Target: a band gap of 1.414 eV, within 0.050 eV. Candidates: 9 crystals that contain silver. Method: WC in Quantum ESPRESSO, one candidate per run. Before these calculations, all structures had been relaxed with HSE06.

Below, each candidate appears with its known mean atomic mass.

\begin{tabular}{lrr}
\hline
candidate & structure & mean atomic mass (u) \\
\hline
ZnCuAgSiS4 & I-4 & 49.14 \\
CuAgHgSiTe4 & I-4 & 113.81 \\
ZnAg2SnS4 & I-4 & 66.01 \\
Ag2HgSiTe4 & I-42m & 119.35 \\
CuAgHgSiS4 & I-4 & 66.04 \\
ZnCuAgSnS4 & I-4 & 60.47 \\
AlAgSe2 & R-3m & 73.20 \\
MgCuAgSiS4 & I-4 & 44.01 \\
AlAgO2 & R-3m & 41.71 \\
\hline
\end{tabular}

Earlier results for crystals that contain silver show that a higher mean atomic mass mostly goes with a smaller band gap. This guides the choice.

The first candidate is CuAgHgSiS4. Its band gap comes out at 0.326 eV. Below the target, the search moves to a lower mean atomic mass and takes AlAgO2 (41.71 u). This gives 1.444 eV. This is the crystal sought. In total, two runs were made.